The question is which of 11 single layers has an ionisation energy of 5.3 eV, within 0.1 eV. The ionisation energy is calculated with revPBE in Quantum ESPRESSO 7.5, one candidate at a time. The crystal structures had been relaxed beforehand with PBEsol. For each candidate, the band gap is known from earlier calculations and appears in the following table.

| candidate | band gap (eV) |
|---|---|
| Hf3Se2S4 | 1.034 |
| Hf3SeS5 | 1.171 |
| CrBrO | 0.584 |
| LuCl3 | 5.559 |
| Hf3Se5S | 0.691 |
| HfSe2 | 0.589 |
| Cr2BrClO2 | 0.670 |
| ScCl3 | 4.000 |
| LaCl3 | 4.718 |
| ZrHf2Ti2S10 | 0.647 |
| GaCl3 | 4.128 |

Within single layers, those with a larger band gap have mostly shown a higher ionisation energy in earlier results, and the selection follows this rule.

First, ScCl3 is calculated, giving an ionisation energy of 8.1 eV.

Since the result exceeds the target, the next choice is CrBrO, whose band gap of 0.584 eV is smaller. It yields 5.1 eV.

A linear estimate from the last two results places the target near a band gap of 0.812 eV. The closest remaining candidate is Hf3Se5S (0.691 eV), which yields 5.5 eV.

The next candidate, HfSe2, has a smaller band gap of 0.589 eV, chosen because the last result was too high. Its result is 5.4 eV.

This crystal meets the target of 5.3 eV, so the search ends after four runs.